Among 9 crystals of space group P3m1 that contain chlorine, the aim is to find one with a minimum direct gap of 2.100 eV, within 0.080 eV, calculating one candidate at a time with HSE06 in VASP. All calculations start from structures relaxed earlier with PBE.

For all candidates, the known mean atomic mass is given in the following table.

| candidate | mean atomic mass (u) |
|---|---|
| Li2CuBr2Cl | 45.45 |
| Mg2PCl | 28.76 |
| Na2CuBr2Cl | 50.80 |
| Au2BrCl | 127.32 |
| CdHgPCl | 94.86 |
| NaCuCl2 | 39.36 |
| Cu2BrCl | 60.61 |
| CuAg2Br2Cl | 79.09 |
| CuAgCl2 | 60.58 |

For crystals of space group P3m1 that contain chlorine, earlier results indicate that a higher mean atomic mass usually comes with a smaller minimum direct gap. The search uses this as a guide. A first calculation for NaCuCl2 yields 2.806 eV. To bring the value down, the next candidate is Cu2BrCl, whose mean atomic mass is higher at 60.61 u. The result is 2.178 eV. This crystal is therefore the one that was sought.